Which of 10 crystals that contain zinc has a band gap of 2.79 eV, within 0.10 eV? The band gap is calculated with SCAN in VASP, one candidate at a time. Prior to the calculations, each structure was relaxed using r2SCAN. For all candidates, the mean atomic mass is known in advance. The values are as follows.

| candidate | structure | mean atomic mass (u) |
|---|---|---|
| ZnSnSb2 | P-4m2 | 107 |
| Zn2CuPd | P4/mmm | 75 |
| CaZn2O3 | I4/mmm | 36 |
| Zn2CdSe3 | P3m1 | 80 |
| ZnHgTeSe | P3m1 | 118 |
| MgZn2O3 | P3m1 | 34 |
| Mg2Zn2SiGeO8 | Cm | 29 |
| Zn4Hg2TeSe5 | P3m1 | 99 |
| MgZnGeO4 | C2/m | 32 |
| Mg2ZnCd2Ni | F222 | 66 |

Previous results for crystals that contain zinc relate the two properties. Those with a higher mean atomic mass mostly have a smaller band gap, and this directs the choice. For the first candidate, Mg2Zn2SiGeO8, the calculated band gap is 3.33 eV. This is too high, so a crystal with a higher mean atomic mass is next: MgZn2O3, with 34 u. It gives 1.62 eV. The value lies below the target. Next comes MgZnGeO4, which has a lower mean atomic mass, namely 32 u, and gives 2.82 eV. The target was 2.79 eV. This crystal meets it within the tolerance, so the search stops here.